**On the biaxial strain in the (0001) plane required for a given density of GaAlSb2 (R3m)**

Calculations with LDA, performed in CP2K, are used to determine the biaxial strain in the (0001) plane at which GaAlSb2 (R3m) attains a density of 4.880 g/cm³, to within 0.010 g/cm³. The set of settings at which calculations were possible is limited to -1, 0, +1 and +2 %.

The first calculation, at 0 %, gives 5.028 g/cm³.

Given that the present result is too high, and given that stretching a crystal usually lowers its density, the appropriate next setting is +2 %. It gives 4.881 g/cm³. Since this agrees with the target of 4.880 g/cm³ to within the tolerance, the search concludes after two runs.